**Lattice parameter b of NiPt3Si3Ge (Pm) as a function of pressure**

Calculations with PBE in CP2K are used to find the pressure at which the lattice parameter b of NiPt3Si3Ge (Pm) comes to 3.558 Å, allowing a deviation of 0.005 Å. It should be understood that results can be obtained solely at 0, 4, 8, 12 and 16 GPa.

Starting at 0 GPa, one obtains 3.586 Å. The next run uses 8 GPa and gives 3.533 Å. This setting was chosen because the value so far was too high, and pressure usually shortens the lattice parameters.

According to a straight line through the last two points, the target lies at about 4.2 GPa. Of the available settings, 4 GPa is nearest. It yields 3.558 Å. The deviation from the target is within the tolerance, and the search ends here.